One of 8 sheets that contain oxygen is to be identified whose electron affinity comes to 1.52 eV, within 0.10 eV. The candidates are calculated in turn with PBEsol+D3(BJ) in GPAW 26.7.0. Before these calculations, the structures were relaxed with PBE+D3(BJ). The band gap of each candidate is known from earlier calculations and is listed in the following table.

| candidate | form | band gap (eV) |
|---|---|---|
| SnO | single layer | 2.99 |
| TeO2 | 2 layers | 2.20 |
| Li4I2O | single layer | 4.48 |
| SbPO4 | 2 layers | 3.95 |
| LiIO4 | 2 layers | 2.17 |
| BiClO | single layer | 2.66 |
| Sb2Te2O | 2 layers | 0.41 |
| Bi2BrClO2 | single layer | 2.39 |

Earlier results for sheets that contain oxygen show that those with a larger band gap mostly have a smaller electron affinity. This guides the choice of the next candidate. For Sb2Te2O, the first candidate, the calculation gives 3.99 eV. Since the value is too high, the search moves to a larger band gap and takes Bi2BrClO2 (2.39 eV), which yields 4.78 eV. The result for Bi2BrClO2 moved away from the target, contrary to the rule of thumb, so the band gap alone does not determine the outcome. The search continues. Since the value is too high, the search moves to a larger band gap and takes Li4I2O (4.48 eV), which yields 1.53 eV. The crystal thus meets the target of 1.52 eV, and no further candidate is examined.